Search among crystals that contain tungsten for a given Drude plasma energy

Among 11 crystals that contain tungsten, one is sought whose Drude plasma energy lies within 0.200 eV of 4.032 eV. The Drude plasma energy is obtained candidate by candidate from PBEsol calculations in the unnamed plane-wave code.

The table below lists the Fermi velocity for each candidate, taken from earlier calculations.

```
candidate  structure  mean Fermi velocity (×10⁵ m/s)
TaWMo2         F-43m                           7.455
TiNbAlW         P4mm                           2.760
HfWN            P3m1                           6.468
ZrWSi2         P-6m2                           4.011
Ta3W          P4/mmm                           5.728
TiTaAlW         P4mm                           2.859
TiCuPtW         P4mm                           2.171
WMoB            P3m1                           5.779
NbAlRhW         P4mm                           3.010
TaW2Mo          P4mm                           7.520
NbW             Cmme                           6.335
```

Among crystals that contain tungsten, a higher Fermi velocity has mostly gone with a higher Drude plasma energy in earlier results, and the choice is guided by this.

TiTaAlW is taken first. Its Drude plasma energy is 3.044 eV. The result falls short of the target. The next candidate is therefore ZrWSi2, whose Fermi velocity is higher at 4.011 ×10⁵ m/s, and it yields 4.713 eV. A linear estimate from the last two results places the target near a Fermi velocity of 3.541 ×10⁵ m/s. The closest remaining candidate is NbAlRhW, at 3.010 ×10⁵ m/s, which yields 4.169 eV. The result falls within the tolerance of the target, so this is the crystal being sought.